A worked search through crystals of space group P-3m1 for a given elastic constant C33

The task is to find which of 13 crystals of space group P-3m1 has an elastic constant C33 of 92.55 GPa, within 20.00 GPa. For this, the elastic constant C33 of one candidate after another is calculated with SevenNet-l3i5, using SevenNet.

The table below gives the mean nearest-neighbour distance for each candidate, as obtained in earlier calculations.

| candidate | mean nearest-neighbour distance (Å) |
|---|---|
| Ba3Zr2HfO9 | 2.29 |
| Hf3Ta3Al6C10 | 2.11 |
| ScAlCu2O4 | 1.90 |
| ScInCu2O4 | 1.93 |
| ZrWMo2N4 | 2.22 |
| LaAl2Pb2 | 2.95 |
| Al3Ni2Ru | 2.52 |
| ScGaCu2O4 | 1.91 |
| Ag3Bi2SbSe6 | 2.90 |
| RbAgCl2 | 2.98 |
| CsAg3O2 | 2.35 |
| CdSn2S3 | 2.85 |
| Hf2TaC2N | 2.27 |

The choice of candidates can be guided by earlier results for crystals of space group P-3m1. In those, the elastic constant C33 was mostly lower when the mean nearest-neighbour distance was larger. To begin with, the elastic constant C33 of RbAgCl2 is calculated. It is 47.54 GPa. The result lies below the target. For this reason CdSn2S3 is taken next, as its mean nearest-neighbour distance is smaller (2.85 Å). A value of 82.65 GPa is obtained. This result lies within the tolerance, and the search among the crystals is stopped here after two runs.